Using PBEsol in VASP 6.6.1, we search for the biaxial strain in the (0001) plane that brings the volume per atom of GaInAs2 (R3m) to 26.4 Å³, accepting any result within 0.1 Å³. The calculations can be done at 0, +1.2, +2.4 and +3.6 % and at no other settings.

At 0 %, the starting point, the result is 25.5 Å³.

Our current value was too low. Physics helps here: stretching a crystal usually gives it more volume. That fixes the side of the next setting, +1.2 %, and the run there gave 25.9 Å³.

Drawing a straight line through the last two results puts the target at roughly +2.7 %. The next run was therefore at +2.4 %, the nearest available setting, and gives 26.3 Å³.

That result falls inside the tolerance, and the search ends after three runs.